For 12 crystals that contain germanium, the task is to find one whose minimum direct gap equals 0.47 eV within 0.10 eV, by calculating the minimum direct gap of single candidates in SIESTA with PBEsol. These calculations start from structures relaxed with a different method, PBE.

The table below lists the candidates together with their mean atomic mass, which is available beforehand.

```
candidate,mean atomic mass (u)
ZrGeO4 (I-4m2),37.98
Ge3PbSe3S (R3m),86.76
Zr6HfGeO16 (C2),43.94
Si7Ge (Pm),33.65
GeO2 (Fd-3m),34.88
Zn4SiGe3N8 (P1),38.72
Ge2TeSe (R-3m),87.96
SiGe3 (R3m),61.49
Ga2SiGeO7 (Cm),32.01
HfGe3O8 (Cmmm),43.70
Hf5GeN8 (I-4),76.94
SiGeO4 (Cmmm),27.45
```

For crystals that contain germanium, earlier results indicate that the minimum direct gap is mostly smaller where the mean atomic mass is higher. The candidates are chosen on this basis.

A first calculation for ZrGeO4 gave a minimum direct gap of 2.94 eV. To bring the value down, the search moved to a higher mean atomic mass: Ge3PbSe3S, with 86.76 u, gave 0.48 eV. The target of 0.47 eV is thereby met within the tolerance, and this crystal is identified as the one sought.